### Reaching a set band gap in AlGaIn2N4 (Cm) by adjusting the strain along [100] under uniaxial stress

Which strain along [100] under uniaxial stress brings the band gap of AlGaIn2N4 (Cm) to 0.493 eV, give or take 0.007 eV? The answer comes from PBEsol calculations in CP2K 2026.2. The data set covers -0.75, 0, +0.75 and +1.5 % and no intermediate settings.

The first run, at 0 %, gives 0.510 eV. Too high so far. A single point cannot tell which way the value moves, so another run is made at +0.75 %, giving 0.473 eV. Between 0 % and +0.75 %, two neighbouring settings, the results bracket 0.493 eV, but neither is within the tolerance. 0 % is the nearer of the pair and gives 0.510 eV. Drawing a straight line between the two results suggests that the target would be reached at about +0.34 %.